We want to find the pressure at which Si8Ge3C5 (Pm) has a lattice parameter c of 11.2311 Å, give or take 0.0200 Å. To get there, we run PBEsol in VASP 6.6.1. The runs are limited to 0, 5, 10 and 20 GPa, with nothing in between.

At 10 GPa, the result is 10.9947 Å. The value so far is too low, and we know that pressure usually shortens the lattice parameters. That points us to 0 GPa, which gives 11.2215 Å. That's within the tolerance of the target, so we can stop here.